We search 9 films that contain selenium for a surface energy of 0.36 J/m², allowing 0.02 J/m². One candidate at a time is calculated with PBEsol in VASP.

Before the search, the mean nearest-neighbour distance of each candidate is known from previous calculations, as listed below.

| candidate | crystal structure | film | mean nearest-neighbour distance (Å) |
|---|---|---|---|
| MgZnSeS(11-20) | P3m1 | 10.0 Å | 2.375 |
| MgCd4Se4S(100) | Imm2 | 4.3 Å | 2.513 |
| ZnCd4Te4Se(11-20) | R3m | 8.9 Å | 2.669 |
| Pd2TeSe3(100) | P2_1 | 19.0 Å | 2.536 |
| OsSe2(001) | Pa-3 | 8.9 Å | 2.397 |
| Ti2GaSeS2(100) | C2 | 3.5 Å | 2.440 |
| CdPbSeS(11-20) | R3m | 6.0 Å | 2.544 |
| ZrSiSe(001) | P4/nmm | 16.7 Å | 2.689 |
| ZnHgSe2(11-20) | R3m | 6.2 Å | 2.457 |

The choice of candidate rests on a trend from earlier results for films that contain selenium. Those with a larger mean nearest-neighbour distance mostly show a lower surface energy. For the first candidate, Ti2GaSeS2(100), the result is 0.75 J/m². Above the target: the next choice is Pd2TeSe3(100), with a larger mean nearest-neighbour distance of 2.536 Å, giving 0.37 J/m². This crystal is the one sought, and the search ends.